# The strain normal to the plane of AlGaInP3 (Cm) as a function of biaxial strain in the (100) plane

Calculations with MACE-MPA-0 in MACE 0.3.16 serve to establish the biaxial strain in the (100) plane at which AlGaInP3 (Cm) attains a strain normal to the plane of -0.6 %, within 0.1 %. The available runs are restricted to the settings -1.6, -0.8, +0.8 and +1.6 %.

A first calculation at +1.6 % gives -1.1 %. It is known that a crystal that is stretched in a plane usually gets thinner across it. With the present value too low, the appropriate next setting is +0.8 %, and it gives -0.6 %. With this result the target of -0.6 % is met within the tolerance, and the search ends.